The volume per atom of crystals that contain titanium and the search for a given value

The question was which of 11 crystals that contain titanium has a volume per atom of 19.226 Å³, within 0.500 Å³. The volume per atom had to be calculated with rev-vdW-DF2 in VASP for one candidate at a time.

The table below lists the mean atomic mass of each candidate, which was known beforehand:

```
candidate,mean atomic mass (u)
Ti2PTe2 (R-3m),76
TiAsI (P3m1),83
Ti2TeCl2O (Pmm2),52
TiWSe3S (P3m1),83
Ti2PtSe2S4 (P-3m1),64
TiPtMo2Te8 (Pmm2),121
TiSi2SnC2 (P3m1),41
Zr2TiVS8 (P-3m1),45
TiTaTe4 (P-3m1),123
TiSbO3 (P4mm),44
TiZn2 (cubic Laves),60
```

Earlier results for crystals that contain titanium show that those with a higher mean atomic mass mostly have a larger volume per atom. I used this to guide the choice of candidates.

I began with Ti2PTe2, whose volume per atom came out as 21.696 Å³.

That is too high, so I took a crystal with a lower mean atomic mass next: TiZn2, with a mean atomic mass of 60 u. It gave 14.854 Å³.

The last two results, taken on a straight line, point to a mean atomic mass of about 70 u. With 64 u, Ti2PtSe2S4 comes nearest of the remaining candidates, and its result was 19.912 Å³.

I regret that the search ended without finding a crystal that meets the requirement. By the rule that guided it and by the results obtained, the mean atomic mass of the wanted crystal should fall between 60 u and 64 u. No untried candidate lies in that interval. Of all the crystals computed, Ti2PtSe2S4 came closest, with 19.912 Å³.